For NaMgBO3 (C2/c), which strain along [100] under uniaxial stress brings the minimum direct gap to 7.241 eV, give or take 0.004 eV? We find out by running GLLB-SC in GPAW. The geometries come from an earlier relaxation with PBE. Keep in mind that the runs are limited to -1, -0.5, 0, +0.5 and +1 %.

We start at 0 % and get 7.263 eV.

That is too high, and one run cannot tell us which way to go, so we try -0.5 % next. It gives 7.280 eV.

From a linear estimate, the target should lie near +0.65 %. The closest setting available is +0.5 %, giving 7.241 eV.

That is within the tolerance, so the search ends here after three runs.